Calculations with PBEsol in VASP are used to identify the pressure that brings the density of states near the Fermi level of ScRu (CsCl type) to 0.814 states/eV per atom, within 0.006 states/eV per atom. Only the settings 0, 4, 8, 12 and 16 GPa are accessible to calculation.

An initial calculation at 0 GPa yields 0.902 states/eV per atom. A result above the target at the outermost setting leaves only one direction open for the search. The calculation proceeds to 8 GPa, which gives 0.832 states/eV per atom. The last step went in the right direction but not far enough. The next run is therefore made at 12 GPa, further along, and gives 0.801 states/eV per atom. The search ends without a setting that meets the tolerance. The target of 0.814 states/eV per atom falls between the values obtained for 8 GPa and 12 GPa, two neighbouring settings, and the nearer result is that of 12 GPa, namely 0.801 states/eV per atom. Interpolating linearly between them gives an estimate of about 10.3 GPa.